I want to find which of 14 crystals that contain silicon has a longitudinal speed of sound of 8.355 km/s, within 0.200 km/s. I calculate the longitudinal speed of sound for one candidate at a time with PET-OMAD-S in UPET.

The mean nearest-neighbour distance for every candidate is known from previous runs. Here they are:

```
candidate,structure,mean nearest-neighbour distance (Å)
La2AlSi,Amm2,2.8601
Ti2WMoSi4,Pmm2,2.5954
BaHfInSi2,Cmmm,2.7471
Si3GeSn2,P3m1,2.4835
Si5SnC6,Cm,1.8983
Si9C,I-4,2.1300
Ni2SiGe3,Pn-3m,2.4242
HfPdRuSi2,I-4m2,2.4595
HfTiSi4N8,Pm,1.7673
NbWSi3Ge,Amm2,2.6454
CaCu2Si2,Fmmm,2.5085
SnSiO4,I4_1/amd,1.7124
SiGe9,Cm,2.4322
Si7C,P3m1,2.1772
```

Among crystals that contain silicon, a larger mean nearest-neighbour distance has mostly gone with a lower longitudinal speed of sound in earlier results, so I let that guide the choice.

1. First run: CaCu2Si2, with a longitudinal speed of sound of 6.144 km/s.
2. The result is below the target, so I picked Si9C, with a smaller mean nearest-neighbour distance of 2.1300 Å. Result: 8.743 km/s.
3. A straight line through the last two results puts the target at a mean nearest-neighbour distance of about 2.1865 Å. Among those left, Si7C comes nearest (2.1772 Å), and it gives 8.379 km/s.

Close enough to 8.355 km/s. This is the one.